### Finding the pressure at which GaAl3N4 (P-4m2) attains a chosen mean nearest-neighbour distance

The aim here is to find at which pressure the mean nearest-neighbour distance of GaAl3N4 (P-4m2) comes to 1.870 Å, within 0.003 Å. I answer this with PBEsol calculations in VASP 6.6.1. Calculations can be carried out only at the following settings: 0, 5, 10, 15 and 20 GPa.

I began at 15 GPa and obtained 1.860 Å. Given that pressure usually brings the atoms closer together, and that the value so far was too low, the appropriate next setting was 10 GPa. At this setting I found 1.872 Å.

With this value inside the tolerance, I stopped the search after two runs in total. Interpolating between the runs, exactly 1.870 Å would be reached at about 10.83 GPa.